# Searching crystals of space group R32 for a target formation energy

The aim is to find, among 14 crystals of space group R32, one whose formation energy comes to -2.8561 eV/atom, within 0.0900 eV/atom. I ran MACE-MPA-0 in MACE 0.3.16 for one candidate at a time.

For reference, this table shows the mean nearest-neighbour distance of each candidate from earlier calculations.

<table>
<tr><th>candidate</th><th>mean nearest-neighbour distance (Å)</th></tr>
<tr><td>Sc2TiPbO6</td><td>1.986</td></tr>
<tr><td>Ta2WN3</td><td>2.204</td></tr>
<tr><td>CsLiNb2S6</td><td>2.553</td></tr>
<tr><td>Au5Sn</td><td>2.958</td></tr>
<tr><td>RbLiNb2S6</td><td>2.531</td></tr>
<tr><td>NaLiNb2S6</td><td>2.476</td></tr>
<tr><td>LaLuGa2O6</td><td>2.048</td></tr>
<tr><td>SrSc2HfO6</td><td>2.053</td></tr>
<tr><td>BaHfBi2O6</td><td>2.168</td></tr>
<tr><td>SrAl2PbO6</td><td>2.016</td></tr>
<tr><td>CuSnO3</td><td>2.050</td></tr>
<tr><td>Ba3Al3SiGe2</td><td>2.858</td></tr>
<tr><td>CsLiNb2O6</td><td>2.209</td></tr>
<tr><td>KLiNb2S6</td><td>2.510</td></tr>
</table>

Earlier results show that, among crystals of space group R32, a larger mean nearest-neighbour distance mostly goes with a higher formation energy. This guided which candidate I tried next.

The search began with NaLiNb2S6, which gave a formation energy of -0.8246 eV/atom. The result was above the target, so the next run was SrAl2PbO6, with its smaller mean nearest-neighbour distance of 2.016 Å. It gave -2.4265 eV/atom. That is too high, so I moved to a crystal with a smaller mean nearest-neighbour distance: Sc2TiPbO6, at 1.986 Å. It gave -2.8232 eV/atom. Sc2TiPbO6 gives -2.8232 eV/atom, close enough to -2.8561 eV/atom. In total I needed three runs.